Candidates: 12 crystals that contain phosphorus. Target: an elastic constant C12 of 40 GPa, within 1 GPa. Method r2SCAN, code VASP, one candidate per run.

Previously calculated mean nearest-neighbour distance for each candidate:

```
candidate,mean nearest-neighbour distance (Å)
In4SbAs2P (P-42m),2.6369
GaIn2AsP2 (I-4m2),2.4923
Si3P4 (P-43m),2.2713
In3SbP2 (P3m1),2.5988
Al2GaInP4 (P-4m2),2.3934
Ga3SbP2 (P3m1),2.4012
ScP (rock salt),2.6618
In2CdSnP4 (I-42m),2.5370
Al2GaP3 (P3m1),2.3657
K5Ca2P3 (I4/mmm),3.2148
AlCdPS (R3m),2.3674
PtP2 (Pa-3),2.2522
```

The choice follows a trend seen in earlier results for crystals that contain phosphorus: where the mean nearest-neighbour distance is larger, the elastic constant C12 is mostly lower.

The first candidate is PtP2, with a calculated elastic constant C12 of 70 GPa. To bring the value down, ScP is taken next, with a larger mean nearest-neighbour distance of 2.6618 Å. It gives 40 GPa. This is the crystal sought, and the search ends.